Target: band gap of CdTe (zinc blende) equal to 1.276 eV ± 0.008 eV, varying the shear strain between [001] and [110]. Method: GLLB-SC, run in GPAW 26.7.0. The geometries were taken from a prior relaxation with HSE06. Calculations are available only at the following settings: 0, +1.5, +3 and +4.5 %.

A first calculation at 0 % returns 1.326 eV. An extreme setting was used first and gave a value above the target. The search is thus confined to the settings on the opposite side, of which +1.5 % is taken next. It yields 1.274 eV. With this result the target of 1.276 eV is reached within the tolerance, and the search stops.